## Matching a wanted effective hole mass within a set of crystals that contain tellurium

To find a crystal with an effective hole mass of 0.158 mₑ, within 0.009 mₑ, among 13 crystals that contain tellurium, we calculate the effective hole mass of the candidates one by one, with PBE in the unnamed plane-wave code. Earlier calculations give the band gap of each candidate, as listed below.

```
candidate             band gap (eV)
Pb4Te2SeS (C2)                  0.6
ZrAg2PbTe4 (Cmm2)               1.0
MgPb2TeSe2 (Immm)               0.3
Mg2Zn3Te3Se2 (R3m)              0.7
Ga2CdTe4 (I-4)                  1.1
Zn3Cd3TeSe3S2 (P31m)            0.9
Sr2YInTe5 (Cmc2_1)              0.9
Cd5TeSe4 (I-4m2)                0.4
Zn6Te3Se2S (P31m)               0.4
MgCd4Te4S (Cm)                  0.8
Cd4Pb2TeS5 (P3m1)               0.9
MgBe3Te2S2 (R3m)                1.8
Sc2GeTe2S2 (I-4m2)              0.4
```

We are guided by earlier results for crystals that contain tellurium, in which those with a larger band gap mostly show a larger effective hole mass.

Our first choice is MgBe3Te2S2. The result is 0.385 mₑ.

We are above the target, so we move to a smaller band gap and take Ga2CdTe4 (1.1 eV). The result is 0.223 mₑ.

A straight line through the last two results puts the target at a band gap of about 0.8 eV. Of the remaining candidates, MgCd4Te4S comes nearest (0.8 eV), and it gives 0.219 mₑ.

Too high. The next candidate, Mg2Zn3Te3Se2, has a smaller band gap of 0.7 eV and gives 0.278 mₑ.

The result for Mg2Zn3Te3Se2 went against the rule of thumb, away from the target. This shows the band gap is not the whole story, and the search continues. Since the value is too high, we pick a candidate with a smaller band gap. That is Pb4Te2SeS, at 0.6 eV, which yields 0.160 mₑ.

With this crystal the target of 0.158 mₑ is met, and the search ends after five runs.